This section searches 12 crystals that contain zirconium for a crystal with an elastic constant C11 of 360 GPa, allowing a deviation of 20 GPa. Calculations with MACE-MPA-0 in MACE are carried out for one candidate after another. From earlier calculations, the volume per atom is known for every candidate. The values are shown below.

\begin{tabular}{lrr}
\hline
candidate & structure & volume per atom (Å³) \\
\hline
Zr2V3Ni & R-3m & 16.1 \\
Ba2ZrNbO6 & Fm-3m & 14.9 \\
Zr4C3N & Pm-3m & 12.9 \\
ZrVAl6 & P4/mmm & 15.9 \\
ZrZn2SiO6 & R3 & 10.5 \\
Sc7ZrN8 & Fm-3m & 11.6 \\
ZrHfO4 & R-3m & 11.2 \\
ZrSnPb2O6 & P4/mmm & 14.4 \\
Zr2Ta3C5 & R-3m & 11.9 \\
ZrWTe8 & P422 & 30.2 \\
Zr2PC & P4/mmm & 15.9 \\
ZrNiRuSi2 & I-4m2 & 14.7 \\
\hline
\end{tabular}

The choice is guided by earlier results for crystals that contain zirconium, in which a larger volume per atom was mostly accompanied by a lower elastic constant C11.

The first calculation is made for ZrWTe8 and yields 78 GPa.

Since the result is below the target, a crystal with a smaller volume per atom is chosen next. This is Zr2V3Ni, whose volume per atom is 16.1 Å³, and its result is 171 GPa.

This is too low, so the next candidate should have a smaller volume per atom: ZrZn2SiO6, with 10.5 Å³. It gives 371 GPa.

This is close enough to the target of 360 GPa, and the search among the crystals ends here.